Among 8 crystals of two elements, we look for a minimum direct gap of 4.794 eV. A deviation of up to 0.200 eV is accepted. Candidates are calculated one by one with CAM-B3LYP, using VASP. These calculations start from structures relaxed with r2SCAN.

The table below gives the mean atomic mass of all candidates. These values are known beforehand.

```
candidate    structure  mean atomic mass (u)
SiGe       zinc blende                    50
SiGe             P-6m2                    50
HfO2            Pca2_1                    70
GaP        zinc blende                    50
ZnTe       zinc blende                    96
GaP           wurtzite                    50
MgO          rock salt                    20
InP        zinc blende                    73
```

We use a trend from earlier results. In crystals of two elements, the minimum direct gap is mostly smaller when the mean atomic mass is higher. The first candidate is HfO2. Its minimum direct gap comes out at 9.511 eV. Since the result is too high, we choose a crystal with a higher mean atomic mass. This is ZnTe, at 96 u. Its result is 4.742 eV. So this is the crystal we were looking for.